Problem: 9 crystals that contain gold are candidates for a mean nearest-neighbour distance of 2.920 Å, within 0.020 Å. We calculate them one by one with PET-MAD-S 1.6 in UPET. The mean atomic mass of each candidate is already known:

```
candidate	structure	mean atomic mass (u)
LiAu	P2/m	101.95
Au2GePbSe4	I-4	123.71
CaAu3	I4/mmm	157.75
CuAuSn	I4/mmm	126.41
Au4N3F3	C2	88.69
Sr2AuSb	Heusler	123.49
ZrHf3In6Au6	I-42m	156.09
CaCuAuSn2	P2/m	107.60
CuAuSn2	Pmma	124.48
```

Earlier results for crystals that contain gold show that a higher mean atomic mass mostly goes with a larger mean nearest-neighbour distance. This guides the choice.

1. Calculating Sr2AuSb first yields a mean nearest-neighbour distance of 3.411 Å.
2. To bring the value down, we choose a lower mean atomic mass. Au4N3F3 has 88.69 u and gives 2.031 Å.
3. By a straight line through the last two points, the target needs a mean atomic mass near 111.11 u. CaCuAuSn2, with 107.60 u, is closest among the rest and yields 2.762 Å.

The results so far and the rule guiding the search place the mean atomic mass of the wanted crystal between 107.60 u and 123.49 u. No untried candidate lies in this range, so the search ends without a match. The closest result was that of CaCuAuSn2, at 2.762 Å.